### How the density of NbWSe2S2 (P3m1) responds to biaxial strain in the (0001) plane

The aim is to find the biaxial strain in the (0001) plane at which the density of NbWSe2S2 (P3m1) reaches 7.062 g/cm³, within 0.020 g/cm³. Calculations with PBE+D3(BJ) in VASP 6.6.1 answer this. Only the settings 0, +1, +2 and +3 % were available for the runs.

At 0 %, the calculation yields 7.176 g/cm³. The result so far is too high. It is known that stretching a crystal usually lowers its density. The next run therefore uses +1 %. It gives 7.053 g/cm³. The tolerance is met, and the search stops after two runs.